We want the density of Ca4Sb2O (I4/mmm) to be 4.58 g/cm³, within 0.07 g/cm³, and vary the share of Sb replaced by Bi to get there. The calculations use r2SCAN in VASP 6.6.1. The available settings are 0, 25, 50, 75 and 100 %. Runs at other values are not possible.

We start at 100 % and obtain 5.31 g/cm³. First run: extreme setting, value too high. Only the settings on one side remain, so 75 % comes next. Result: 4.95 g/cm³. The linear estimate from the last two runs is about 49 %. The nearest setting that can be used is 50 %. It gives 4.60 g/cm³. The result falls within the tolerance. No further runs are needed.